### Dependence of the mean nearest-neighbour distance of Ba2SrHfTi2O9 (Cmmm) on biaxial strain in the (001) plane

Calculations with PBE in VASP are used to determine the biaxial strain in the (001) plane at which Ba2SrHfTi2O9 (Cmmm) has a mean nearest-neighbour distance of 2.1782 Å, within 0.0020 Å. Calculations are available only at -2, -1, 0, +1 and +2 %, so the question can be answered only for these settings.

Starting at 0 %, the calculation returns 2.1608 Å.
Given that stretching a crystal usually moves its atoms apart, and that the present value is too low, the setting +2 % follows. Its result is 2.1791 Å.
That value is acceptable, and the search is complete.